Calculations with PBEsol in VASP were used to find the thickness of a film with (11-20) faces at which MgZn3S4 (P3m1) has an electron affinity of 3.31 eV, within 0.01 eV. The answer has to be looked for among 3.8, 5.7, 7.7 and 9.6 Å, since runs are possible at these settings only.

A value of 3.19 eV was obtained from the first run, at 3.8 Å.

Since the first run already used an extreme setting and its value came out too low, the search could only continue in one direction. The next run was made at 5.7 Å, which gave 3.31 eV.

This lies within the tolerance, and the search was stopped after two runs.